# Search among crystals of three elements for a prescribed elastic constant C44

Which of 13 crystals of three elements has an elastic constant C44 of 66.64 GPa within 3.00 GPa? To answer this, the elastic constant C44 was calculated candidate by candidate using SCAN in VASP.

Earlier calculations give the following values of the volume per atom for the candidates.

| candidate | structure | volume per atom (Å³) |
|---|---|---|
| NaLi2As | Heusler | 16.22 |
| SrZrO3 | cubic perovskite | 14.24 |
| YAlO3 | R32 | 11.31 |
| Al4SbAs3 | P-43m | 24.36 |
| YAlN2 | P4/mmm | 12.05 |
| MgTiO3 | cubic perovskite | 11.06 |
| PbZrO3 | cubic perovskite | 14.34 |
| Al2SbAs | P-4m2 | 25.96 |
| La3PbC | Pm-3m | 28.44 |
| CsPbCl3 | cubic perovskite | 35.77 |
| Ba3SeS2 | P-6m2 | 34.05 |
| CsCaCl3 | cubic perovskite | 31.24 |
| Al4Sb3As | I-42m | 27.60 |

For crystals of three elements, earlier results indicate that the elastic constant C44 tends to be lower when the volume per atom is larger. This was used to select the next candidate.

First, YAlO3 was calculated. The result is 80.76 GPa. The result is too high. The next candidate, PbZrO3, has a larger volume per atom (14.34 Å³) and gives 67.77 GPa. This crystal is the one sought, and the search ends after two runs.